Among 13 films that contain aluminium, a crystal with an ionisation energy of 7.66 eV ± 0.08 eV is sought. Candidates are calculated one after another using VASP 6.6.1 at the PBE level. The table below lists the mean nearest-neighbour distance of the candidates, as determined in earlier calculations.

```
candidate         crystal structure                     film  mean nearest-neighbour distance (Å)
AlGaAsN(11-20)                  R3m                    3.6 Å                                1.983
AlP(110)                zinc blende                   17.5 Å                                2.365
LuAlO3(11-20)                   R3c                    7.9 Å                                1.910
ScAlGaN3(001)                     –  13 Å, Ga at the surface                                2.027
Al5AsP4(11-20)                  R3m                    7.9 Å                                2.358
Al4Sb2AsP(11-20)                R3m                    6.3 Å                                2.509
AlCuTe2(110)                  I-42d                    6.5 Å                                2.586
AlB2N3(100)                   I-4m2                    4.1 Å                                1.588
Al3As2P(100)                  I-4m2                    8.0 Å                                2.407
Al2GaAsN2(100)                 P2_1                   10.3 Å                                1.995
AlGaInN3(11-20)                P3m1                    8.2 Å                                1.927
AlGaO3(11-20)                   R-3                    7.4 Å                                1.857
AlNO4(100)                      I-4                    4.6 Å                                1.415
```

Earlier results for films that contain aluminium show that those with a larger mean nearest-neighbour distance mostly have a lower ionisation energy. This is used to guide the choice of candidates.

AlP(110) was calculated first and yielded 5.70 eV. Being below the target, the result points to a smaller mean nearest-neighbour distance. For AlB2N3(100) (mean nearest-neighbour distance 1.588 Å), the calculation gave 5.25 eV. Against the expected trend, AlB2N3(100) moved the value further from the target. Factors other than the mean nearest-neighbour distance therefore play a part, and the search goes on. As the last result is too low, AlNO4(100), with a smaller mean nearest-neighbour distance (1.415 Å), was calculated next and gave 7.66 eV. This is within the tolerance of the target, so this crystal is the one sought, and the search was ended after three runs.